Which of 15 crystals that contain gallium has a band gap of 0.99 eV, within 0.10 eV? The band gap is calculated with PBEsol in the unnamed code, one candidate at a time.

For each candidate the volume per atom is already known from earlier calculations:

| candidate | structure | volume per atom (Å³) |
|---|---|---|
| AlGaInBAs4 | Cm | 21.5 |
| La2Ga4Cu | I4/mmm | 24.7 |
| Ga2O3 | Cmcm | 9.2 |
| GaSb | rock salt | 23.1 |
| Ga4SbP3 | P-43m | 22.0 |
| GaSb | zinc blende | 28.5 |
| ScGa7N8 | Cm | 11.7 |
| Al7GaN8 | P3m1 | 10.6 |
| GaAs | Pa-3 | 20.8 |
| GaN | P4_2/mnm | 11.9 |
| Sr2GaSbO6 | Fm-3m | 12.2 |
| GaAlN2 | P-4m2 | 10.9 |
| AlGa3Sb4 | Amm2 | 28.7 |
| GaPt3 | Cu3Au type | 14.7 |
| GaO | R-3m | 13.1 |

Among crystals that contain gallium, a larger volume per atom mostly goes with a smaller band gap, according to earlier results. We use this to choose the next candidate.

First, GaAlN2 is calculated. The result is 2.78 eV.

Since the value is too high, we choose AlGaInBAs4, whose volume per atom is larger, at 21.5 Å³. Its result is 0.13 eV.

Since the value is too low, we choose GaPt3, whose volume per atom is smaller, at 14.7 Å³. Its result is 0.00 eV.

With GaPt3, the value moved away from the target instead of towards it. This shows that the volume per atom does not settle the matter alone, and the search continues. To bring the value up, we pick a crystal whose volume per atom is smaller: ScGa7N8, at 11.7 Å³. The result is 2.12 eV.

A straight line through the last two results puts the target at a volume per atom of about 13.3 Å³. Among the remaining candidates, GaO comes nearest, with 13.1 Å³, and gives 0.98 eV.

No further crystals need to be checked, since this one is within the tolerance of the target.